Dependence of the density of Si3GeO8 (P321) on biaxial strain in the (0001) plane

At which biaxial strain in the (0001) plane does the density of Si3GeO8 (P321) equal 2.52 g/cm³, within 0.01 g/cm³? MACE-MPA-0+D3(BJ) calculations in MACE 0.3.16 are used to answer this. Runs are available at -2, -1, 0, +1 and +2 % and at no intermediate or further settings.

The first calculation is done at -1 % and gives 2.47 g/cm³.

So far the result is too low. From physics, stretching a crystal usually lowers its density. Accordingly, -2 % was run next, and it gave 2.52 g/cm³. Since this is close enough to 2.52 g/cm³, the search is complete.